For PbS (rock salt) we set out to find the biaxial strain in the (001) plane at which its minimum direct gap reaches 0.784 eV, within 0.007 eV, by calculation with HSE06@PBE in GPAW. The geometries entering these calculations come from an earlier relaxation with PBE. The calculations could only be carried out at -1, -0.5, 0, +0.5 and +1 %, so the answer has to be read from these settings.

We began at 0 % and obtained 0.857 eV.

The result lay too high. To learn which way to move, we ran a second calculation at -1 %, giving 0.781 eV.

This lies within the tolerance, so the search ended here after two runs.

An interpolation between the runs puts the setting for exactly 0.784 eV at roughly -0.961 %.